# Searching crystals of space group P1 for a chosen formation energy

The task: find, among 13 crystals of space group P1, a crystal whose formation energy comes within 0.080 eV/atom of -2.434 eV/atom. SIESTA computes one candidate after the other with PBE.

Earlier work has calculated the volume per atom for all candidates. The table lists them.

```
candidate      volume per atom (Å³)
MgSi2Ge2Sn3N8                13.470
Li2AsPSe4                    22.574
AlGaIn2Se4S2                 23.426
Zn3Cd2HgS6                   23.354
ZrVTeS7                      20.336
HfTiW2O8                     10.770
AlGaIn2SeS5                  21.468
Mg3ZnSi2Ge2N8                11.532
Zn3CdHg2S6                   23.467
SiGeC2O8                     12.245
YInSiGeO7                    13.471
SiGeSnO6                     14.680
In5BAs4P2                    26.761
```

In earlier results for crystals of space group P1, candidates whose volume per atom is larger mostly have a formation energy that is higher. This guides which one the search tries.

ZrVTeS7 goes first, with a formation energy of -0.723 eV/atom.

Too high. We turn to Mg3ZnSi2Ge2N8, whose volume per atom is smaller at 11.532 Å³, and obtain -0.910 eV/atom.

To bring the value down, we try HfTiW2O8, with a volume per atom of 10.770 Å³, which is smaller. It returns -2.461 eV/atom.

With that, the search finds its crystal and ends.